# Worked example: choosing from crystals that contain bismuth by minimum direct gap

Among 15 crystals that contain bismuth, which one has a minimum direct gap equal to 2.1 eV, to within 0.1 eV? We answer this by calculating the minimum direct gap of candidates in turn, using HSE06 in VASP. The crystal structures had been relaxed beforehand with PBE.

The known mean atomic masses of the candidates are these.

```
candidate            mean atomic mass (u)
BiSb (R3m)                            165
Li2NbBiO6 (R-3)                        41
BiSbTe3 (C2)                          143
Cs2BiPO4 (C2)                          71
BiSeI (Pnma)                          138
AlFe2BiO6 (R3)                         44
SrCuBiS3 (Cmcm)                        76
BiVO4 (I4_1/amd)                       54
Cs4TaBiCl12 (P-3m1)                    75
ScBiO3 (P4mm)                          60
BiHS (P4/nmm)                          81
SrCuBiSe3 (Cmcm)                      100
Na2Sr6BiSbO12 (R-3)                    50
TaPb2BiO6 (Fm-3m)                      90
KTi2BiO6 (Amm2)                        44
```

Previous results for crystals that contain bismuth suggest that a higher mean atomic mass generally accompanies a smaller minimum direct gap. The choice of candidate is guided by this. Starting with BiSb, the calculation gives 0.6 eV. That is too low, so we turn to a crystal with a lower mean atomic mass: SrCuBiSe3, whose mean atomic mass is 100 u. It gives 2.1 eV. With this result we have found the crystal sought, and the search ends.